The aim was to find, among 13 crystals of space group Immm that contain platinum, a crystal whose density is 14.216 g/cm³ to within 0.400 g/cm³. Each candidate was calculated separately using PBEsol in VASP.

Each candidate's mean atomic mass, which was available beforehand, is given below.

<table>
<tr><th>candidate</th><th>mean atomic mass (u)</th></tr>
<tr><td>Al3CoPtRh</td><td>72.98</td></tr>
<tr><td>Co2PtSi6</td><td>53.50</td></tr>
<tr><td>PtRu3</td><td>124.57</td></tr>
<tr><td>FeCo5NiPt</td><td>75.54</td></tr>
<tr><td>Rb2PtS2</td><td>86.03</td></tr>
<tr><td>MnCo5NiPt</td><td>75.42</td></tr>
<tr><td>MnFeNi5Pt</td><td>74.92</td></tr>
<tr><td>Pt2W</td><td>191.33</td></tr>
<tr><td>Ni2Pt</td><td>104.16</td></tr>
<tr><td>CoPt2Si6</td><td>68.62</td></tr>
<tr><td>K2PtS2</td><td>67.48</td></tr>
<tr><td>Cs2PtS2</td><td>105.00</td></tr>
<tr><td>Ag2PtH2</td><td>82.57</td></tr>
</table>

For crystals of space group Immm that contain platinum, previous results indicate that the mean atomic mass and the density tend to rise together: where the mean atomic mass is higher, the density is mostly higher as well. This informs the order of candidates.

Starting with K2PtS2, the result is 4.739 g/cm³. That is too low, so the next candidate should have a higher mean atomic mass: PtRu3, at 124.57 u. It gave 14.461 g/cm³. This crystal is therefore the one that was sought.